To find which of 10 crystals of space group I-4 reached a minimum direct gap of 2.1 eV, within 0.1 eV, candidates were calculated singly with revTPSS in VASP 6.6.1. Earlier calculations had already given the mean nearest-neighbour distance of each candidate, as listed below.

```
candidate  mean nearest-neighbour distance (Å)
LiAgB2S4                                 2.078
ZrHfTi2O8                                1.916
ZrHfSi2O8                                1.743
Ga4InAs5                                 2.476
AlGa4As5                                 2.456
AlGaIn2P4                                2.418
LiAgB2Te4                                2.401
LiAgB2O4                                 1.682
ZrHfGe2O8                                1.863
LiAgB2Se4                                2.208
```

Earlier results for crystals of space group I-4 showed that those with a larger mean nearest-neighbour distance mostly had a smaller minimum direct gap, and this guided the choice.

The first candidate was AlGaIn2P4, with a minimum direct gap of 1.6 eV. Since the value was below the target, LiAgB2Te4 was tried next, with a smaller mean nearest-neighbour distance of 2.401 Å. The result was 1.3 eV. With LiAgB2Te4, the result drifted away from the target, showing that the mean nearest-neighbour distance was not the whole story. The search carried on. Since the value was below the target, LiAgB2Se4 was tried next, with a smaller mean nearest-neighbour distance of 2.208 Å. The result was 2.1 eV. With that result, the search had found its crystal after three runs.